The strain along [001] under uniaxial stress at which the band gap of SiGeO4 (C2) equals 6.449 eV within 0.008 eV is sought. Calculations are carried out with HSE06@PBE in GPAW. Relaxed structures from r2SCAN served as input for the calculations reported here. Only the settings 0, +1.5, +3 and +4.5 % are available for runs.

Starting at 0 %, the first result is 6.293 eV. Because the first run was placed at the end of the available range and its value was too low, the search is restricted to the settings on one side. The next run uses +3 %, and 6.356 eV is obtained.

The direction of the last step was correct, but its size was too small. A further step to +4.5 % gives 6.447 eV. The search therefore ends, the target of 6.449 eV having been reached within the tolerance after three runs.